**Finding a wanted mean nearest-neighbour distance among crystals that contain bismuth**

Which of 11 crystals that contain bismuth has a mean nearest-neighbour distance of 3.0021 Å, within 0.0400 Å? We calculate the mean nearest-neighbour distance one candidate at a time with PET-OMat-S in UPET 0.3.1. The table below gives the known mean atomic mass of each candidate.

| candidate | structure | mean atomic mass (u) |
|---|---|---|
| Pb2BiPS6 | C2/m | 84.7 |
| MgNiBi | half-Heusler | 97.3 |
| FeNi2Bi3S8 | R-3m | 75.5 |
| Ag3Bi2AsS6 | P-3m1 | 84.1 |
| MgBi2 | Cmcm | 147.4 |
| AgBiS2 | P4/mmm | 95.2 |
| SrTa2Bi2O9 | I4/mmm | 72.2 |
| V3Al3Bi2Sb | C2 | 85.9 |
| InBiSbAs | R3m | 130.1 |
| ZnBi2O6 | P4_2/mnm | 64.4 |
| BiSb | rock salt | 165.4 |

In earlier results for crystals that contain bismuth, mean atomic mass and mean nearest-neighbour distance mostly rise together: a higher mean atomic mass tends to mean a larger mean nearest-neighbour distance.

1. The first candidate is V3Al3Bi2Sb, with a mean nearest-neighbour distance of 2.7700 Å.
2. The value falls short, so we look for a higher mean atomic mass. MgNiBi has 97.3 u and gives 2.7107 Å.
3. Against expectation, MgNiBi ends up further from the target. The mean atomic mass is only part of the picture, and the search continues. With the result below the target, the next choice is InBiSbAs, which has a higher mean atomic mass of 130.1 u. Its result is 2.9871 Å.

That lies close enough to 3.0021 Å, so this is the crystal the search was meant to find.